Let's find which of 11 films that contain zirconium reaches an electron affinity of 2.43 eV, within 0.06 eV. The electron affinity of each candidate comes from HSE06@PBE in GPAW 26.7.0, one at a time. One thing to keep in mind: the structures were relaxed beforehand with a different method, PBEsol. Earlier calculations give us the band gap for each candidate. They are collected here:

```
candidate        crystal structure                     film  band gap (eV)
ZrGeTe4(110)                Cmc2_1                    7.7 Å           1.18
Zr3Hf3S4O8(001)                  –    8 Å, S at the surface           3.36
ZrSe2(100)                  Pca2_1                   13.3 Å           1.65
ZrHfSeO3(010)                    –  10 Å, Se at the surface           3.09
Zr5Se2O8(101)                    –  15 Å, Se at the surface           2.42
ZrSiO4(001)                 I4_1/a                    7.8 Å           6.30
ZrSiN2F2(010)                 Fdd2                    9.8 Å           4.23
ZrPdSn(110)           half-Heusler                    4.5 Å           0.72
ZrO2(001)                   P2_1/c                    5.2 Å           5.90
MgZr2O5(001)                  Cmcm                    5.2 Å           5.06
Ba2ZrS4(100)                I4/mmm                    4.9 Å           2.89
```

Among films that contain zirconium, a larger band gap has mostly gone with a smaller electron affinity in earlier results, so we can use the band gap as a guide.

1. So we try ZrHfSeO3(010) first, and the electron affinity is 3.88 eV.
2. The value is above the target, so we move to ZrSiO4(001), with its larger band gap of 6.30 eV. It gives 2.42 eV.

That is within the tolerance, so this crystal is the one we were looking for, found after two runs.